Sought: the pressure that brings the maximum zone-centre phonon frequency without LO shift of LuTaO4 (P-4m2) to 680.9 cm⁻¹, within 4.0 cm⁻¹. Each run uses PBE in VASP. The available settings are 0, 5, 10, 15 and 20 GPa. No other setting can be run.

The first run, at 0 GPa, gives 638.6 cm⁻¹.

Since the first run already used an end setting and fell short, the remaining candidates all lie on one side of it. Of these, 10 GPa was tried next and gave 682.7 cm⁻¹. That result is within the tolerance, and the search stops after two runs.